Looking for a transverse speed of sound of 2.27 km/s within 0.08 km/s among 9 crystals of space group P3m1 that contain carbon, calculating one candidate at a time with PET-OMAD-S in UPET. Below is the volume per atom per candidate, as found in earlier calculations.

| candidate | volume per atom (Å³) |
|---|---|
| NbGaC2 | 13.4 |
| TaNb5CN5 | 10.6 |
| TiNb3Si2C6 | 12.6 |
| Ti2VCN2 | 9.1 |
| VGaC2 | 11.7 |
| ZrSiC2 | 13.2 |
| Hf2Si4Ge3C3 | 17.2 |
| TaGaC2 | 13.4 |
| NbMo2CN2 | 10.3 |

For crystals of space group P3m1 that contain carbon, past results show volume per atom and transverse speed of sound mostly moving in opposite directions: a larger volume per atom, a lower transverse speed of sound. That steers the search.

The first run is Ti2VCN2, giving 5.43 km/s.

The last result is above the target, so the search moves to a larger volume per atom. Hf2Si4Ge3C3, with 17.2 Å³, gives 2.29 km/s.

This one fits 2.27 km/s within the tolerance, so the search ends here after two runs.